### Searching crystals that contain zirconium for a target Fermi velocity

Target: a Fermi velocity of 3.736 ×10⁵ m/s, within 0.100 ×10⁵ m/s, among 14 crystals that contain zirconium. Candidates were calculated one by one with PBE in CP2K.

For each candidate, the mean nearest-neighbour distance from earlier calculations is as follows:

```json
[
  {"candidate": "ZrTaC2 (Pmmm)", "mean nearest-neighbour distance (Å)": 2.2600},
  {"candidate": "ZrTa2 (I4/mmm)", "mean nearest-neighbour distance (Å)": 2.8723},
  {"candidate": "Zr2CO (R-3m)", "mean nearest-neighbour distance (Å)": 2.3123},
  {"candidate": "ZrNbCN (R3m)", "mean nearest-neighbour distance (Å)": 2.2603},
  {"candidate": "ZrS (P4/nmm)", "mean nearest-neighbour distance (Å)": 2.6166},
  {"candidate": "ZrN (zinc blende)", "mean nearest-neighbour distance (Å)": 2.1509},
  {"candidate": "ZrW (Cmmm)", "mean nearest-neighbour distance (Å)": 2.8905},
  {"candidate": "ZrWC2 (R-3m)", "mean nearest-neighbour distance (Å)": 2.2323},
  {"candidate": "YZr3 (Cu3Au type)", "mean nearest-neighbour distance (Å)": 3.2777},
  {"candidate": "ZrVB2 (P4/mmm)", "mean nearest-neighbour distance (Å)": 2.2999},
  {"candidate": "Zr2NiPd (P4/mmm)", "mean nearest-neighbour distance (Å)": 2.8245},
  {"candidate": "ZrHfCu (I4mm)", "mean nearest-neighbour distance (Å)": 2.8453},
  {"candidate": "ZrPdSi2 (P4/mmm)", "mean nearest-neighbour distance (Å)": 2.7817},
  {"candidate": "ZrHg3 (Cu3Au type)", "mean nearest-neighbour distance (Å)": 3.1500}
]
```

Going by earlier results for crystals that contain zirconium, candidates with a larger mean nearest-neighbour distance should mostly have a lower Fermi velocity, so the choice is made on that basis.

First up is ZrN: its Fermi velocity comes out at 6.603 ×10⁵ m/s. That is too high, so next is a crystal with a larger mean nearest-neighbour distance: ZrW, at 2.8905 Å. It gives 5.110 ×10⁵ m/s. The value is too high, so the next candidate, YZr3, has a larger mean nearest-neighbour distance (3.2777 Å). It yields 3.547 ×10⁵ m/s. Linearly, the target should lie at a mean nearest-neighbour distance of about 3.2309 Å. The nearest remaining crystal is ZrHg3 (3.1500 Å), which gives 3.721 ×10⁵ m/s. So this is the one, and the search is complete after four runs.